### Which biaxial strain in the (0001) plane yields the wanted volume per atom for MgZnO2 (R-3m)

The volume per atom of MgZnO2 (R-3m) should come to 9.444 Å³, within 0.020 Å³. The biaxial strain in the (0001) plane that achieves this is sought with PET-OMAD-S in UPET. The available settings are -2.4, -1.6, -0.8 and 0 %, and nothing in between can be run.

The first run, at 0 %, gives 9.539 Å³. Because stretching a crystal usually gives it more volume, a value that is too high calls for a move toward -1.6 %. There the result is 9.328 Å³. A straight line through the last two runs reaches the target near -0.72 %. The nearest available setting is -0.8 %, which gives 9.433 Å³. That is within the tolerance of the target, so the search ends.